# A worked search: elastic constant C11 across crystals that contain zinc

The task is to find a crystal with an elastic constant C11 of 31.64 GPa among 11 crystals that contain zinc. A result within 4.00 GPa counts. We run PBE+D3(BJ) in the unnamed code, one candidate at a time. The table below lists the mean nearest-neighbour distance for each candidate. These values come from earlier calculations.

```
candidate,structure,mean nearest-neighbour distance (Å)
ZnSe,P4/nmm,2.516
ZnSnSe2,R3m,2.561
Zn2NCl,R3m,2.048
Zn2BrCl3,P3m1,2.501
ZnPbI4,R-3m,3.049
ZnCd3Br2Cl6,P3m1,2.638
ZnSiN2,R3m,1.779
ZnH2O2,P-3m1,1.203
Zn3CdBr2Cl6,P3m1,2.548
ZnCl2,R-3m,2.469
ZnO,zinc blende,1.985
```

We can use a trend seen in crystals that contain zinc. Those with a larger mean nearest-neighbour distance mostly have a lower elastic constant C11.

We start with ZnH2O2. The result is 145.01 GPa. Above the target, so the next candidate should have a larger mean nearest-neighbour distance. ZnSiN2, at 1.779 Å, gives 328.21 GPa. This is a setback. ZnSiN2 took us away from the target, against the rule of thumb. The mean nearest-neighbour distance alone does not decide the result. We go on. Since the value exceeds the target, the next candidate should have a larger mean nearest-neighbour distance. This is ZnCd3Br2Cl6, at 2.638 Å, which yields 52.14 GPa. Too high, so the next pick has a larger mean nearest-neighbour distance. That is ZnPbI4, at 3.049 Å, and it comes out at 29.48 GPa. We have found the crystal we were looking for. The search is over.